# Identifying a crystal of specified shear modulus among crystals that contain oxygen

The question addressed is which of 9 crystals that contain oxygen reaches a shear modulus of 111.4 GPa, within 3.0 GPa. The shear modulus is obtained candidate by candidate from PET-OMat-S+D3(BJ) calculations in UPET 0.3.1.

Earlier calculations provide the volume per atom for every candidate, as given in the following table.

```
candidate                  volume per atom (Å³)
Mg4ZnO5 (I4/mmm)                           9.47
AlInCu2O4 (R-3m)                          11.86
TaNbAs2O10 (Pm)                           11.69
LiMg6InO8 (P4/mmm)                         9.79
CaTiO3 (cubic perovskite)                 11.52
Ba4As2O (I4/mmm)                          32.95
TiWBi2O8 (C2)                             12.95
NbGaO4 (I-4m2)                            12.56
WSnO5 (C2)                                12.14
```

The choice of candidates is guided by earlier results for crystals that contain oxygen, in which a larger volume per atom mostly accompanies a lower shear modulus. LiMg6InO8 is calculated first. Its shear modulus is 103.8 GPa. This is too low, so a crystal with a smaller volume per atom is taken next. The choice is Mg4ZnO5, with a volume per atom of 9.47 Å³, and it gives 113.1 GPa. This crystal therefore meets the target of 111.4 GPa, and the search concludes after two runs.